# Finding a crystal with a chosen bulk modulus among crystals that contain indium

Here 11 crystals that contain indium are checked one at a time for a bulk modulus of 89 GPa, to within 2 GPa, using PET-OMat-S in UPET 0.3.1. Here is the volume per atom of each candidate, from earlier calculations.

| candidate | volume per atom (Å³) |
|---|---|
| Al2InSbAs2 (Imm2) | 27.50 |
| Hf4AlInC2 (P-6m2) | 17.25 |
| Y2Sc3InAs6 (Cm) | 22.68 |
| AlGa2In2As5 (R3m) | 26.06 |
| GaIn2SbP2 (P3m1) | 27.59 |
| Al2In3Sb3P2 (Imm2) | 29.72 |
| AlIn2P3 (P3m1) | 24.45 |
| InNi2Sb (Pmma) | 17.49 |
| GaIn5Pt3 (I-4m2) | 21.91 |
| AlGaIn2Sb2As2 (Pm) | 29.86 |
| BaInCuH6 (F-43m) | 13.15 |

The choice is guided by earlier results for crystals that contain indium. There, crystals with a larger volume per atom mostly had a lower bulk modulus.

1. First up is AlGaIn2Sb2As2, with a bulk modulus of 46 GPa.
2. The last result sits below the target. Next comes GaIn5Pt3, with its smaller volume per atom of 21.91 Å³, and it gives 89 GPa.

This is the crystal we were looking for, so the search stops here.